Question: at which biaxial strain in the (001) plane does the volume per atom of TaNbSe8 (P422) reach 22.883 Å³, within 0.050 Å³? Calculations with PBE in GPAW are used to answer it. For this search, runs are limited to -2.25, -1.5, -0.75 and 0 %.

Run 1 is made at 0 %. Result: 23.200 Å³. So far the result is too high. It is known that stretching a crystal usually gives it more volume. The next setting is therefore -1.5 %, and it yields 22.588 Å³.

By a linear estimate through the last two points, the target lies at about -0.78 %. The next run uses -0.75 % and yields 22.889 Å³. With this result inside the tolerance of the target, the search is complete.